Among 10 crystals that contain bismuth, one is to be found whose volume per atom equals 26.3 Å³ within a tolerance of 0.8 Å³. The candidates are calculated one after another, with MACE-MPA-0 in MACE.

The search is guided by the mean atomic mass, which is known for each candidate and given in the table below.

\begin{tabular}{lr}
\hline
candidate & mean atomic mass (u) \\
\hline
AlBiO3 (R-3c) & 56.79 \\
AlBiO3 (R3m) & 56.79 \\
Hg2BiBr (R-3m) & 172.52 \\
ZnSiBi2O6 (R3) & 60.74 \\
CsTlBi2O4 (C2) & 102.41 \\
YBiO3 (P-3m1) & 69.18 \\
SrCaFeBiO6 (F-43m) & 48.85 \\
InBi (P4/nmm) & 161.90 \\
GeSnBi2Sb2Se8 (P2) & 106.04 \\
Sr2NbBiO6 (Amm2) & 57.31 \\
\hline
\end{tabular}

Among crystals that contain bismuth, a higher mean atomic mass has mostly been found to go with a larger volume per atom. The choice of candidates is guided accordingly.

1. For Hg2BiBr, taken first, the volume per atom comes out as 30.8 Å³.
2. The value lies above the target. A candidate with a lower mean atomic mass is therefore needed, and InBi, with 161.90 u, is calculated, giving 31.8 Å³.
3. Against expectation, InBi has taken the search further from the target. Thus the mean atomic mass alone does not decide the outcome, and further candidates must be tried. A value above the target calls for a crystal with a lower mean atomic mass. The choice falls on GeSnBi2Sb2Se8 (106.04 u), which yields 29.4 Å³.
4. This is too high, so a crystal with a lower mean atomic mass is taken next: CsTlBi2O4, whose mean atomic mass is 102.41 u. It gives 26.6 Å³.

This crystal is therefore the one sought, and the search is ended.